### Screening crystals of space group R-3 that contain oxygen for a given minimum direct gap

Which of these 12 crystals of space group R-3 that contain oxygen has a minimum direct gap of 3.861 eV, within 0.200 eV? We calculate the minimum direct gap with LDA in CP2K 2026.2, one candidate at a time.

Before starting, it helps to look at what is already known. The mean nearest-neighbour distance of each candidate has been calculated before and is given below.

```
candidate,mean nearest-neighbour distance (Å)
MgSnO3,2.02
NaBiO3,2.14
IClO,2.20
Al3InO6,1.88
Na2MgC2O6,1.54
Sc2SnPbO6,2.07
Al2O3,1.83
La2ZrZnO6,2.12
InTlB2O6,1.54
CaCdC2O6,1.49
CaSnO3,2.08
ScAl3O6,1.87
```

Earlier results for crystals of space group R-3 that contain oxygen show that those with a larger mean nearest-neighbour distance mostly have a smaller minimum direct gap. We use this to guide the choice. Our first calculation is for MgSnO3, with a result of 3.005 eV. To bring the result up, we pick a crystal with a smaller mean nearest-neighbour distance, namely Al3InO6 at 1.88 Å. The calculation gives 3.993 eV. That is within the tolerance, so this crystal is the one we wanted.